# Looking for the strain along [100] under uniaxial stress that gives Nb2Pd3Se8 (Pbam) the wanted minimum direct gap

Goal for Nb2Pd3Se8 (Pbam): find the strain along [100] under uniaxial stress at which its minimum direct gap reaches 0.546 eV, within 0.005 eV. We calculate this with PBEsol in GPAW. The available settings are limited to -3.6, -2.4, -1.2 and 0 %, and the answer must be sought among these.

First run at 0 %: 0.555 eV. Since the first run already used an extreme setting and its value was too high, the search can only move one way. -2.4 % is next and gives 0.500 eV. Since -2.4 % and 0 % bracket the target, -1.2 % is next. Result: 0.531 eV. This search ends without a match. The target, 0.546 eV, lies between the results of the neighbouring settings -1.2 % and 0 %, and neither is close enough. 0 % comes nearest, giving 0.555 eV. A linear estimate puts 0.546 eV at roughly -0.4 %.

Below is the full list of runs described above, kept in run order.

| strain (%) | minimum direct gap (eV) |
|---|---|
| 0 | 0.555 |
| -2.4 | 0.500 |
| -1.2 | 0.531 |